The task: find the biaxial strain in the (0001) plane that gives WC (WC type) a basal-plane product of resistivity and mean free path of 22.106 ×10⁻¹⁶ Ω m², within 0.200 ×10⁻¹⁶ Ω m². We calculate with PBEsol in the unnamed plane-wave code. We can run the calculation only at 0, +1, +2 and +3 %.

At 0 % the calculation gives 23.373 ×10⁻¹⁶ Ω m².

The first run used a setting at one end of the range and gave a value that is too high. Only settings on one side remain. The next run therefore uses +2 %, which gives 20.696 ×10⁻¹⁶ Ω m².

The last two runs give a linear estimate of about +0.9 %. We choose +1 %, the closest setting, and find 22.066 ×10⁻¹⁶ Ω m².

We are within the tolerance now, and the search stops after three runs.